Here we search 12 crystals of space group P-4m2 for a lattice parameter a of 4.202 Å. The tolerance is 0.060 Å. We calculate one candidate after the other with r2SCAN+SOC in the unnamed code. Each candidate comes with a known mean atomic mass, listed here:

| candidate | mean atomic mass (u) |
|---|---|
| Hf3GeO8 | 61 |
| ZrHfO4 | 56 |
| Al3AgAs2Se2 | 62 |
| ZnSnP2 | 62 |
| Sc3AgAs2Se2 | 69 |
| ZrHf3O8 | 63 |
| Ga2SbAs | 84 |
| TaAl2W5 | 144 |
| Hf3TiO8 | 59 |
| NbAl2W5 | 133 |
| Al2W5Mo | 134 |
| RhIrMo6 | 109 |

Earlier results for crystals of space group P-4m2 show that those with a higher mean atomic mass mostly have a larger lattice parameter a. We use this to guide the choice.

Our first calculation is for ZrHf3O8. It gives 3.582 Å. This is too low, so we go to a crystal with a higher mean atomic mass. That is RhIrMo6, with 109 u. Its result is 4.958 Å. The linear estimate from the last two results is a mean atomic mass of about 84 u. Ga2SbAs, at 84 u, is the nearest one left. Its result is 4.175 Å. That is close enough to 4.202 Å. This crystal is the one we wanted.